Which of 11 crystals of space group P4mm has a formation energy of -0.4368 eV/atom, within 0.0600 eV/atom? We calculate the formation energy one candidate at a time with rev-vdW-DF2 in VASP. Known values of the volume per atom, from earlier calculations, are as follows:

| candidate | volume per atom (Å³) |
|---|---|
| Fe2SeI2O | 20.72 |
| NiSbO3 | 11.25 |
| CoRhSb2O6 | 11.80 |
| ScInPBr | 27.71 |
| ZnCuSnO3 | 15.09 |
| LiSn2SbBr8 | 39.40 |
| Cd8Te2Se3S3 | 23.68 |
| HgSnS2 | 24.88 |
| Ti2GePbO6 | 13.02 |
| SnPbO2 | 18.98 |
| CuSn2SbF8 | 14.71 |

Candidates are chosen using a trend seen in earlier results for crystals of space group P4mm. Those with a larger volume per atom mostly show a higher formation energy.

The first result, for Fe2SeI2O, is -0.5421 eV/atom.

This is too low, so the next candidate has a larger volume per atom: Cd8Te2Se3S3, with 23.68 Å³. It gives -0.4514 eV/atom.

This is within the tolerance, so this crystal is the one sought.